This entry searches 10 films with (001) faces for a net spin moment per atom of 1.344 μB within 0.060 μB. Each candidate is calculated in turn with optB88-vdW in SIESTA. Before these calculations, all structures had been relaxed with PBEsol. For each candidate, the density of states near the Fermi level is known from earlier calculations:

| candidate | crystal structure | film | DOS within 0.2 eV of the Fermi level (states/eV per atom) |
|---|---|---|---|
| CoRu(001) | – | 12 Å, Ru at the surface | 1.486 |
| FeCo2(001) | – | 8 Å, Fe at the surface | 1.044 |
| FeNi2(001) | P2/m | 18.1 Å | 0.972 |
| FeCo4Ru(001) | – | 8 Å, Ru at the surface | 1.186 |
| MnFeCo4(001) | – | 8 Å, Mn at the surface | 1.156 |
| MnCo3Ru2(001) | – | 12 Å, Mn at the surface | 1.446 |
| AlCo3Ru2(001) | – | 12 Å, Al at the surface | 1.367 |
| FeTe2(001) | Pnnm | 3.8 Å | 1.092 |
| FeB(001) | Pnma | 7.9 Å | 0.643 |
| Fe2CoPd(001) | Cmcm | 8.1 Å | 0.880 |

Among films with (001) faces, a higher density of states near the Fermi level has mostly gone with a smaller net spin moment per atom in earlier results. The choice of the next candidate relies on this, within films with (001) faces only. CoRu(001) comes first and gives 0.356 μB. Below target, so a lower density of states near the Fermi level is needed. FeTe2(001), at 1.092 states/eV per atom, gives 0.536 μB. The result falls short of the target. Next is Fe2CoPd(001), whose density of states near the Fermi level is lower at 0.880 states/eV per atom, and it gives 1.965 μB. Drawing a straight line through the last two results gives a density of states near the Fermi level near 0.972 states/eV per atom. FeNi2(001), with 0.972 states/eV per atom, is the closest left and gives 1.319 μB. This crystal is the one sought, and the search ends after four runs.